## Finding the biaxial strain in the (10-10) plane that gave Zn2Cd5Se6S (R3m) a set band gap

Calculations with PBEsol in VASP were used to find the biaxial strain in the (10-10) plane that brought the band gap of Zn2Cd5Se6S (R3m) to 0.303 eV, within 0.020 eV. We could run the calculations at 0, +1.5, +3 and +4.5 %, and at no other settings.

First run at 0 %: 0.558 eV.

The result of the first run, made at an end of the range of settings, was too high. That left only the settings on one side. +3 % was tried next and gave 0.313 eV.

The search ended here, since the result was inside the tolerance. Total: two runs.